For NaLi2F3 (I4/mmm), the strain along [001] under uniaxial stress is varied until the minimum direct gap is 7.367 eV within 0.006 eV. Each run is a PBE calculation in FLEUR MaX-R8.1. We can run at -2, -1, 0, +1 and +2 %, nothing in between.

The first run, at 0 %, gives 7.320 eV.

The value is below the target. A single run says nothing about direction, so -1 % is tried as well and gives 7.349 eV.

By a straight line through the last two points, the target lies at about -1.6 %. The run at -2 %, the closest setting available, gives 7.370 eV.

The search ends with this run, as the result lies within the tolerance.

The runs, in the sequence they were carried out:

| strain (%) | minimum direct gap (eV) |
|---|---|
| 0 | 7.320 |
| -1 | 7.349 |
| -2 | 7.370 |